## Screening crystals of space group P-6 by minimum direct gap

Search over 8 crystals of space group P-6 for a minimum direct gap of 0.755 eV, within 0.040 eV. One PBEsol calculation per candidate, run in GPAW 26.7.0. The table lists the formation energy of each candidate, taken from earlier calculations.

\begin{tabular}{lr}
\hline
candidate & formation energy (eV/atom) \\
\hline
KY3TeSeS3 & -1.34 \\
NaY3TeSeS3 & -1.35 \\
Ge3Sn3N8 & 0.07 \\
LiY3TeSeS3 & -1.39 \\
Si3Sn3N8 & -0.40 \\
Zr3Si3N8 & -1.16 \\
LaYCl6 & -2.44 \\
Ba2MgTe3 & -1.08 \\
\hline
\end{tabular}

The choice of candidates follows a trend seen earlier for crystals of space group P-6. Those with a higher formation energy mostly have a smaller minimum direct gap.

The first candidate is Ba2MgTe3. Its minimum direct gap comes out as 1.366 eV.

Too high. Si3Sn3N8, whose formation energy is -0.40 eV/atom, is higher in formation energy and gives 1.460 eV.

Si3Sn3N8 does not follow the trend in formation energy and moves away from the target. Proceeding with the remaining candidates. To bring the value down, Ge3Sn3N8 is chosen for its higher formation energy (0.07 eV/atom). Result: 0.763 eV.

This crystal is the one that was looked for, and the search ends.